At which strain along [0001] under uniaxial stress does the band gap of SiC (P6_3mc) reach 1.76 eV, to within 0.02 eV? We answer this with r2SCAN calculations in VASP. The set of possible settings is limited to -4.5, -3, -1.5 and 0 %.

At 0 %, the first result is 2.14 eV.

Since the first run already used a setting at the edge of the range and gave too high a value, only one direction is left. The run with −3 % gives 1.92 eV.

A straight line through the last two runs reaches the target at about −5.2 %. The nearest available setting is −4.5 %, which gives 1.76 eV.

This result is close enough to 1.76 eV, so we stop here.